Let's find, for Ag6AsPS6 (R3), the pressure at which the minimum direct gap is 1.772 eV, allowing 0.004 eV either way. The calculations are done with r2SCAN+D3(BJ) in VASP. The runs available to us cover 0, 0.5, 1 and 1.5 GPa, and nothing in between.

Our first run is at 0.5 GPa, and it returns 1.847 eV. Since the value is above the target and one run doesn't show the direction, we add a second run at 1 GPa, which gives 1.826 eV.

Since the step was in the right direction but too small, 1.5 GPa is next, and it gives 1.771 eV. So we are within the tolerance of the target and can stop here. An interpolation between the runs gives about 1.491 GPa as the setting for exactly 1.772 eV.